### Search over strain along [010] under uniaxial stress for a chosen minimum direct gap of ZnAl6SnN8 (Pm)

For ZnAl6SnN8 (Pm), the strain along [010] under uniaxial stress giving a minimum direct gap of 1.96 eV, to within 0.01 eV, was sought through a series of calculations with PBEsol+D3(BJ) in GPAW. Structural relaxation had been carried out earlier with a different method, PBE. Calculations could be carried out only at -4.5, -3, -1.5 and 0 %.

Starting at 0 %, the calculation returned 2.20 eV. At the outermost setting, the first run had returned a value above the target. The search continued on the one remaining side with -1.5 %, which gave 2.13 eV. The straight line through the two most recent results crossed the target near -5.1 %. At -4.5 %, the nearest available setting, the result was 1.96 eV. This lay within the tolerance, and no further settings were tried.